### The band gap across crystals of three elements and the choice of a candidate

Which of 10 crystals of three elements has a band gap of 3.06 eV, to within 0.10 eV? To answer this, the band gap is calculated candidate by candidate with PBE+D4, using CP2K 2026.2. The table below gives, for each candidate, the formation energy obtained in earlier calculations.

| candidate | formation energy (eV/atom) |
|---|---|
| B4PN3 (Imm2) | -0.55 |
| ZnIn2Se4 (I-42m) | -0.57 |
| NaAgO (I4/mmm) | -0.78 |
| GaInTe2 (P-6m2) | -0.28 |
| NaIO3 (P2_13) | -0.76 |
| Ga3SbAs2 (I-4m2) | -0.20 |
| Sr2BrN (R-3m) | -1.44 |
| Al2SbAs (P-4m2) | -0.24 |
| Ga2SeS (P-6m2) | -0.67 |
| CaSO4 (F-43m) | -2.04 |

In earlier results for crystals of three elements, those with a higher formation energy have mostly shown a smaller band gap, and the selection of candidates relies on this. We begin with NaAgO, and the calculation gives 1.21 eV. This is too low, so the next candidate should have a lower formation energy. We choose Sr2BrN, whose formation energy is -1.44 eV/atom, and obtain 1.91 eV. To raise the value toward the target, a crystal with a lower formation energy is chosen next: CaSO4, at -2.04 eV/atom, which gives 5.09 eV. With the target set at 3.06 eV, the computed values and the rule behind the search indicate that the crystal sought should have a formation energy somewhere between -2.04 eV/atom and -1.44 eV/atom. None of the untried candidates lies in that range, so the search ends after three runs. The result that came nearest was 1.91 eV, obtained for Sr2BrN.